The question for Cd2TeSe (R3m) is this: at which biaxial strain in the (0001) plane does its minimum direct gap come to 0.21 eV, within 0.01 eV? Calculations with PBE in GPAW 26.7.0 will tell us. The starting point for these calculations was a set of structures already relaxed with PBEsol. In answering this, we are restricted to the settings at which a run can be made, namely -1.5, 0, +1.5 and +3 %.

The first run, at 0 %, gives 0.26 eV. We are above the target and need a second point to see which way to go. At +1.5 % the calculation gives 0.31 eV.

A linear estimate from the last two runs places the target near -1.5 %. The nearest setting we can use is -1.5 %, and there the calculation gives 0.21 eV. Since this is within the tolerance of the target, the search ends at this point.